Adjusting the strain along [010] under uniaxial stress to reach a wanted volume per atom in Pb4TeSeS2 (Cmmm)

The volume per atom of Pb4TeSeS2 (Cmmm) depends on the strain along [010] under uniaxial stress. We look for the strain along [010] under uniaxial stress at which it equals 29.77 Å³, within 0.05 Å³. All runs use PET-OMat-S in UPET. Only the settings -2, -1, 0, +1 and +2 % are available for the calculations.

At 0 %, the calculation gives 30.02 Å³. The value so far is too high. We know that stretching a crystal usually gives it more volume. This tells us which side to search. The next setting is -1 %, and it gives 29.78 Å³. This is within the tolerance. The search ends here.